For NbCo2 (cubic Laves), the question was which share of Nb replaced by Mo would bring the lattice parameter a to 4.70 Å, within 0.01 Å. Runs with PBE in the unnamed plane-wave code were made to settle it. Calculations were limited to the settings 0, 25, 50, 75 and 100 %.

Starting at 0 %, we found 4.76 Å. With the first run at the end of the available range and its result too high, every remaining candidate lay on one side. We took 25 % next and obtained 4.74 Å. Drawing a straight line through the last two results, we estimated the target at about 75 %. We ran at 75 %, the nearest available setting, and obtained 4.70 Å. The result was close enough to 4.70 Å, within the tolerance, and the search stopped here.

Each of the runs above appears in the table below, listed in the order of calculation.

| share replaced (%) | a (Å) |
|---|---|
| 0 | 4.76 |
| 25 | 4.74 |
| 75 | 4.70 |